At which biaxial strain in the (001) plane does the volume per atom of Mn2Fe3 (Fmmm) come to 10.706 Å³, within 0.040 Å³? Calculations with MACE-MPA-0, run in MACE, are used to settle this. No runs can be made between the listed settings, which are -3.6, -2.4, -1.2 and 0 %.

A first calculation at 0 % yields 11.184 Å³. It is known that stretching a crystal usually gives it more volume. With the value so far too high, the workflow continues on the side this indicates and calculates -2.4 %, which yields 10.703 Å³. This meets the target within the allowed tolerance, and the search ends with two runs in total. The runs, when interpolated, put the setting for exactly 10.706 Å³ at roughly -2.39 %.